The aim is a mean nearest-neighbour distance of 2.164 Å (tolerance 0.001 Å) for Zr3TiN2 (Amm2), to be reached by varying the thickness of a film with (010) faces. Calculations use PET-MAD-S 1.6 in UPET. No setting other than 3.8, 7.7, 11.5 and 15.4 Å can be sampled.

The first run, at 3.8 Å, gives 2.149 Å.

The first run used a setting at one end of the available range and gave a value below the target, so only settings on one side remain. The next run, at 7.7 Å, gives 2.163 Å.

This lies within the tolerance, and the search ends after two runs.